## A step-by-step screen of crystals that contain zirconium for a wanted Young's modulus

In this example we have 12 crystals that contain zirconium and want to find one whose Young's modulus is 236 GPa, within 7 GPa. The Young's modulus is calculated for one candidate at a time, using PET-MAD-S 1.6 in UPET.

The table below lists the formation energy of all candidates, taken from calculations done earlier.

```
candidate	structure	formation energy (eV/atom)
Zr2TiAl	P4/mmm	-0.1893
Zr2RuB	P6_3/mmc	-0.2972
Zr4AlSiN2	P-6m2	-1.2420
ZrTa3C4	Pmmm	-0.8136
Zr2TaNb2N5	R3m	-1.4574
ZrSi4C5	I-4	-0.2004
ZrHfTi2N2	Pm	-1.4000
ZrTaB2	R-3m	-0.5474
Zr3HfSi4	Pm	-0.9588
Zr2HfN3	C2/m	-1.9641
ZrTaSi2	Pmn2_1	-0.7372
ZrTaSi2Ge2	P2	-0.4122
```

Earlier results for crystals that contain zirconium show that those with a higher formation energy mostly have a lower Young's modulus, and we can use this to guide our choice. Our first choice is Zr2RuB. Its Young's modulus turns out to be 161 GPa. To bring the value up toward the target, we pick a crystal with a lower formation energy, namely ZrTa3C4 with −0.8136 eV/atom. It yields 370 GPa. A linear estimate from the last two results gives a formation energy of about −0.4825 eV/atom. The closest remaining candidate is ZrTaB2, at −0.5474 eV/atom. The result is 292 GPa. Estimate by straight line: formation energy ≈ −0.3563 eV/atom. Next ZrTaSi2Ge2 (−0.4122 eV/atom): 232 GPa. That is close enough to 236 GPa, which makes this crystal the one we wanted. We needed four runs to find it.